For FeNi6Pt (P4/mmm), the biaxial strain in the (001) plane is varied until the density equals 11.122 g/cm³ within 0.005 g/cm³. Each run is an EAM calculation in LAMMPS 22 Jul 2025. Only the settings 0, +1.5, +3 and +4.5 % can be run.

The first run, at 0 %, gives 11.192 g/cm³. Status: too high. Because stretching a crystal usually lowers its density, the search moves to +1.5 %, which yields 11.122 g/cm³. The target of 11.122 g/cm³ is met within tolerance, and the search stops here.